Among 11 crystals that contain molybdenum, the task is to identify a crystal whose formation energy equals -1.446 eV/atom within 0.030 eV/atom. Each candidate in turn is calculated with PBE in GPAW. The following table collects the mean nearest-neighbour distance of every candidate, taken from earlier calculations.

| candidate | structure | mean nearest-neighbour distance (Å) |
|---|---|---|
| W2MoSi6 | C2/m | 2.6092 |
| CoRu3Mo2 | Cm | 2.6303 |
| Nb2MoN3 | P-3m1 | 2.1822 |
| WMoN2 | P6_3/mmc | 2.1760 |
| NbMo2 | CdI2 type | 2.7628 |
| AlNi2Mo | Heusler | 2.5582 |
| Ta2CoMo | Heusler | 2.7336 |
| MoSiH2O6 | R-3 | 1.5459 |
| ZrMoSe8 | P422 | 2.5734 |
| W7Mo | C2/m | 2.7520 |
| WMo2C3 | P-6m2 | 2.1991 |

Earlier results for crystals that contain molybdenum indicate that a larger mean nearest-neighbour distance mostly goes together with a higher formation energy. The choice of candidates was based on this.

Starting with W2MoSi6, the calculated formation energy is -0.385 eV/atom. With the result too high, MoSiH2O6 is chosen next for its smaller mean nearest-neighbour distance of 1.5459 Å. It gives -1.464 eV/atom. This crystal therefore meets the target of -1.446 eV/atom, and no further candidates need to be examined.